The task: among 12 crystals that contain ruthenium, find one whose formation energy is -2.0351 eV/atom, within 0.0300 eV/atom. We run r2SCAN in GPAW for one crystal at a time.

We do not need to calculate the mean atomic mass. It is known for all candidates:

| candidate | structure | mean atomic mass (u) |
|---|---|---|
| Al4Ni2IrRu | Pmm2 | 65 |
| ZnRu2Sn | P4/mmm | 97 |
| Al4NiCuRhRu | Pmm2 | 54 |
| TiTa2Nb2Ru5 | P4/mmm | 110 |
| ZrRu2 | P6_3/mmc | 98 |
| TiTaNb2Ru4 | Amm2 | 102 |
| IrRu | P-3m1 | 147 |
| Ru3MoGe4 | R3 | 86 |
| CaRuO3 | I4/mcm | 38 |
| HfTiRu4Si4 | P4/mmm | 74 |
| Ru5Mo3 | Pmm2 | 99 |
| TiAlRu | Amm2 | 59 |

Earlier results give us a rule of thumb for crystals that contain ruthenium. When the mean atomic mass is higher, the formation energy is mostly higher too. This guides which candidate we try.

We begin with Al4NiCuRhRu and get -0.7102 eV/atom. This is too high, so we go to a crystal with a lower mean atomic mass. That is CaRuO3, with 38 u. Its result is -2.0155 eV/atom. That is close enough to -2.0351 eV/atom. This crystal is the one we wanted.